Which of the crystals that contain magnesium has the wanted bulk modulus

Among 10 crystals that contain magnesium, we looked for one with a bulk modulus of 143.8 GPa, allowing 4.0 GPa, and evaluated the candidates one by one with PET-MAD-S 1.6+D3(BJ) in UPET.

The table below lists the mean nearest-neighbour distance of each candidate, as known from earlier calculations.

| candidate | mean nearest-neighbour distance (Å) |
|---|---|
| CaMg3Cl8 (C2/m) | 2.53 |
| MgZnSe2 (P3m1) | 2.47 |
| Mg3WO6 (R-3) | 1.94 |
| Mg2Zn2TeS3 (Pmm2) | 2.41 |
| MgZn3Si2Ge2N8 (P1) | 1.84 |
| Mg5PbSe3S3 (Cm) | 2.49 |
| Mg6Te4SeS (C222) | 2.64 |
| Mg2Ag4Ge2Te7S (P1) | 2.57 |
| MgTe (rock salt) | 2.95 |
| MgZnCd4Te6 (Cm) | 2.75 |

For crystals that contain magnesium, earlier results show a lower bulk modulus mostly where the mean nearest-neighbour distance is larger, so this trend guides the search. For MgZnCd4Te6, the first candidate, the bulk modulus is 40.7 GPa. The value is below the target, and the next candidate therefore has a smaller mean nearest-neighbour distance. For Mg3WO6, with 1.94 Å, the result is 145.7 GPa. With this the target of 143.8 GPa is met within the tolerance, and this crystal is the answer.